We look for the strain along [001] under uniaxial stress at which the volume per atom of Mo2TeS3 (Cm) equals 18.603 Å³, allowing a tolerance of 0.010 Å³. The answer comes from calculations with CHGNet 0.3.0+D3(BJ) in the chgnet package. The runs were limited to 0, +1, +2 and +3 %, and any answer has to be chosen from among these settings.

A first calculation at 0 % yields 18.524 Å³. Because stretching a crystal usually gives it more volume, a result that is too low tells us which side to search on. The next run uses +2 % and gives 18.683 Å³. From the last two runs, a linear estimate places the target at roughly +1.0 %. The next run is at +1 %, the closest available setting, and yields 18.599 Å³. This meets the target within the tolerance, and the search stops after three runs.